For TlBiSe2 (R-3m), the share of Se replaced by Te is sought at which the lattice parameter c equals 7.883 Å within a tolerance of 0.020 Å. The lattice parameter c is calculated with PBEsol using VASP. Calculations are available only at 0, 25, 50, 75 and 100 %.

A first calculation at 50 % yields 8.006 Å. The value is too high, and one run alone does not indicate the direction of change. A second run at 0 % is therefore made, giving 7.784 Å.

A linear estimate from the last two runs places the target at about 22 %. The run is made at 25 %, the nearest available setting, and gives 7.892 Å. With this result inside the tolerance, the search is complete after three runs.